The task in this exercise is to find the strain along [001] under uniaxial stress that brings the volume per atom of CsBiO3 (cubic perovskite) to 17.10 Å³, to within 0.01 Å³, using PET-OMat-S as implemented in UPET. Calculations are available only at the following settings: -2.4, -1.6, -0.8 and 0 %.

A first calculation at 0 % returns 17.28 Å³. Physics tells us that stretching a crystal usually gives it more volume. With the current value too high, the search moves to -1.6 %, which gives 17.10 Å³. Since this result is within the tolerance of the target, no further run is needed.